# Selection of a crystal by electron affinity from films with (11-20) faces that contain arsenic

Which of 14 films with (11-20) faces that contain arsenic has an electron affinity of 3.964 eV, within 0.050 eV? The electron affinity is calculated with PBEsol in VASP 6.6.1, one candidate at a time. Previous calculations provide the following band gap for the candidates.

| candidate | crystal structure | film | band gap (eV) |
|---|---|---|---|
| GaIn2AsP2(11-20) | P3m1 | 6.2 Å | 0.45 |
| In3As2P(11-20) | P3m1 | 4.3 Å | 1.57 |
| Ga3In2As5(11-20) | R3m | 4.1 Å | 1.51 |
| GaTlAsP(11-20) | R3m | 6.2 Å | 0.39 |
| Al2Ga3As5(11-20) | R3m | 4.0 Å | 1.63 |
| BeGeAs2(11-20) | R3m | 3.8 Å | 0.87 |
| GaAs(11-20) | wurtzite | 8.0 Å | 1.35 |
| Ga3As2N(11-20) | P3m1 | 7.5 Å | 0.81 |
| BaSrHgAs2(11-20) | P3m1 | 6.9 Å | 0.96 |
| AlIn2SbAs2(11-20) | P3m1 | 8.7 Å | 0.95 |
| Al2SbAs(11-20) | P3m1 | 8.4 Å | 1.27 |
| Ga2In3As3P2(11-20) | R3m | 8.3 Å | 1.11 |
| InBAsN(11-20) | R3m | 3.5 Å | 1.67 |
| AlIn4AsP4(11-20) | R3m | 6.2 Å | 0.55 |

Among films with (11-20) faces that contain arsenic, a larger band gap has mostly gone with a smaller electron affinity in earlier results. The search uses this as a guide.

The calculation for GaTlAsP(11-20) comes first and yields 4.658 eV. This is too high, so the next candidate has a larger band gap: BaSrHgAs2(11-20), with 0.96 eV. It gives 2.985 eV. A straight line through the last two results puts the target at a band gap of about 0.63 eV. Of the remaining candidates, AlIn4AsP4(11-20) comes nearest (0.55 eV) and gives 4.729 eV. Linear estimate from the last two results: a band gap of about 0.73 eV. The closest remaining candidate is Ga3As2N(11-20), at 0.81 eV. Result: 4.352 eV. Too high. A crystal with a larger band gap is chosen, AlIn2SbAs2(11-20) (0.95 eV), and gives 3.991 eV. This crystal is the one sought, and the search stops after five runs.